### Finding a target minimum direct gap among crystals of space group P6_3mc

The task is to find, among 9 crystals of space group P6_3mc, a crystal with a minimum direct gap of 3.6 eV, within 0.2 eV. We calculate the minimum direct gap for one candidate after another, with r2SCAN in VASP 6.6.1.

For reference, we list the formation energy of each candidate. These values come from earlier calculations.

<table>
<tr><th>candidate</th><th>formation energy (eV/atom)</th></tr>
<tr><td>CsTaSe3</td><td>-1.18</td></tr>
<tr><td>CaAlAsO</td><td>-2.09</td></tr>
<tr><td>TiSiO4</td><td>-3.13</td></tr>
<tr><td>CaAlSbO</td><td>-1.82</td></tr>
<tr><td>RbCdCl3</td><td>-1.72</td></tr>
<tr><td>TiGeO4</td><td>-2.49</td></tr>
<tr><td>Cd3TeSe2</td><td>-0.67</td></tr>
<tr><td>CaAlPO</td><td>-2.15</td></tr>
<tr><td>CaAlBiO</td><td>-1.67</td></tr>
</table>

Earlier results for crystals of space group P6_3mc show that those with a higher formation energy mostly have a smaller minimum direct gap. We use this to guide the choice of candidates.

The first candidate is CsTaSe3, and its minimum direct gap comes out as 0.3 eV. That lies below the target, so we look for a lower formation energy. The choice is TiGeO4, whose formation energy is -2.49 eV/atom, and the result is 4.8 eV. A linear estimate gives a formation energy of about -2.14 eV/atom. Among the remaining candidates, CaAlPO comes closest at -2.15 eV/atom. It gives 3.5 eV. This crystal is the one we were looking for, so the search ends here.